We screen 15 crystals of space group P-4m2 for a band gap of 3.953 eV, allowing 0.200 eV, with sequential HSE03 calculations in VASP. Before computing these values, we optimize the structures with PBEsol. All candidates come with a known mean atomic mass, given in the following table.

| candidate | mean atomic mass (u) |
|---|---|
| Mg2SeS | 39.9 |
| GaAlN2 | 31.2 |
| Hg2SeS | 128.1 |
| B2SbN | 39.3 |
| In4Sb3P | 106.9 |
| Cd4Te3Se | 113.9 |
| HgZnTe2 | 130.3 |
| Si2GeSnO8 | 31.3 |
| MgHgTe2 | 120.0 |
| AlBAs2 | 46.9 |
| BeSnS2 | 48.0 |
| AlBN2 | 16.5 |
| YNbO4 | 41.0 |
| Hg4Te3Se | 158.0 |
| AlGa2InAs4 | 72.6 |

The choice of candidates follows a trend seen in earlier results for crystals of space group P-4m2. In these, a higher mean atomic mass usually comes with a smaller band gap.

The first candidate is Hg4Te3Se, whose band gap comes out at 0.000 eV. To bring the value up, we move to BeSnS2, which has a lower mean atomic mass (48.0 u). Its result is 0.000 eV. The value falls short of the target. We therefore choose AlBN2, whose mean atomic mass is lower at 16.5 u, and obtain 4.145 eV. The crystal thus meets the target of 3.953 eV, and no further candidate is needed.